### Finding the strain along [111] under uniaxial stress that gives InSb (rock salt) its target transverse strain

At which strain along [111] under uniaxial stress does the transverse strain of InSb (rock salt) hit 0.444 %, within 0.050 %? We find out by running PBEsol calculations in SIESTA. We can run the calculations at -1, -0.5, +0.5 and +1 % and at no other settings.

We start at -0.5 % and get 0.217 %.

So far the result is too low. We know that a crystal that is stretched in one direction usually shrinks across it, so that points to -1 % as the next setting. It gives 0.430 %.

Close enough to the target of 0.444 %, so we are done after two runs.